Using PBEsol in the unnamed code, I searched 10 crystals of space group Pmn2_1 for an effective electron mass of 0.994 mₑ, within 0.030 mₑ, one calculation at a time.

The table below lists the minimum direct gap for every candidate, taken from earlier calculations.

\begin{tabular}{lr}
\hline
candidate & minimum direct gap (eV) \\
\hline
GaInS2 & 1.707 \\
ZnAg2SiS4 & 1.326 \\
YTaO4 & 4.548 \\
ScTaO4 & 4.181 \\
SiCN2 & 2.287 \\
Li2CdSnS4 & 1.923 \\
LaTaO4 & 4.248 \\
LuTaO4 & 4.441 \\
ZrGeO4 & 1.972 \\
CuBiPCl & 0.829 \\
\hline
\end{tabular}

Earlier results offer a useful hint for crystals of space group Pmn2_1. Those with a larger minimum direct gap mostly also have a larger effective electron mass, so I chose with that in mind.

1. The first candidate is CuBiPCl, and its effective electron mass comes out as 0.229 mₑ.
2. That is too low, so next comes a crystal with a larger minimum direct gap: ScTaO4, with 4.181 eV. It gives 0.875 mₑ.
3. The result is below the target, so I picked YTaO4, whose minimum direct gap is larger at 4.548 eV. It gives 0.978 mₑ.

With this, the search is over: this crystal is the one I was after.